# Effective hole mass among crystals that contain indium

Which of 13 crystals that contain indium has an effective hole mass of 2.0 mₑ, within 0.1 mₑ? The effective hole mass is calculated with PBE in CP2K, one candidate at a time. The band gap of each candidate, known from earlier calculations, is listed below.

<table>
<tr><th>candidate</th><th>band gap (eV)</th></tr>
<tr><td>AlInAs2 (Pmn2_1)</td><td>0.349</td></tr>
<tr><td>AlInCu2W4O16 (C2)</td><td>0.901</td></tr>
<tr><td>ScInCu2W4O16 (C2)</td><td>0.833</td></tr>
<tr><td>ScGa6InN8 (P-42m)</td><td>1.465</td></tr>
<tr><td>Sc2GaInO6 (P-6m2)</td><td>2.151</td></tr>
<tr><td>ScInO3 (R3c)</td><td>2.582</td></tr>
<tr><td>NbInO4 (Cmmm)</td><td>1.878</td></tr>
<tr><td>ZnAlInS4 (R3m)</td><td>1.218</td></tr>
<tr><td>Y2Sc2InN5 (I4/mmm)</td><td>0.311</td></tr>
<tr><td>In8TeSeS6 (Cm)</td><td>1.207</td></tr>
<tr><td>YAlIn2N4 (Pm)</td><td>0.632</td></tr>
<tr><td>AlInB2P4 (Amm2)</td><td>0.414</td></tr>
<tr><td>InBN2 (P3m1)</td><td>0.770</td></tr>
</table>

Among crystals that contain indium, a larger band gap has mostly gone with a larger effective hole mass in earlier results, and the search uses this as a guide.

A first calculation for AlInAs2 gives 0.1 mₑ. Below the target, the search moves to a larger band gap and takes NbInO4 (1.878 eV). This gives 2.0 mₑ. This crystal meets the target of 2.0 mₑ within the tolerance, and the search stops.